# Crystals that contain titanium screened for a given density

We searched 9 crystals that contain titanium for one with a density of 5.1 g/cm³, within 0.2 g/cm³, calculating the density of each candidate in turn with PBEsol in GPAW. The table below gives the mean atomic mass of every candidate, which was known beforehand.

```json
[
  {"candidate": "SrTiO3 (I4/mcm)", "mean atomic mass (u)": 37},
  {"candidate": "HfTi2TaO8 (Cmmm)", "mean atomic mass (u)": 49},
  {"candidate": "HfTiPb2O6 (I4mm)", "mean atomic mass (u)": 74},
  {"candidate": "HfTi2NbSi4 (Pmmm)", "mean atomic mass (u)": 60},
  {"candidate": "TiAlPtRu (P4mm)", "mean atomic mass (u)": 93},
  {"candidate": "ZrTi2Ta2VC6 (P3m1)", "mean atomic mass (u)": 56},
  {"candidate": "Sr2TiRuO6 (P4/mmm)", "mean atomic mass (u)": 42},
  {"candidate": "Hf2TiVO8 (Imm2)", "mean atomic mass (u)": 49},
  {"candidate": "TiCr3Si4 (R3)", "mean atomic mass (u)": 40}
]
```

We used a trend seen in earlier results for crystals that contain titanium: a higher mean atomic mass mostly went with a higher density.

The calculation for the first candidate, TiAlPtRu, gave 10.8 g/cm³. Since the value was too high, the next candidate had a lower mean atomic mass. This was Sr2TiRuO6, with a mean atomic mass of 42 u, and it gave 5.9 g/cm³. That was too high, so a crystal with a lower mean atomic mass came next: SrTiO3, whose mean atomic mass was 37 u. It gave 5.2 g/cm³. This crystal met the requirement, and no further candidates were checked.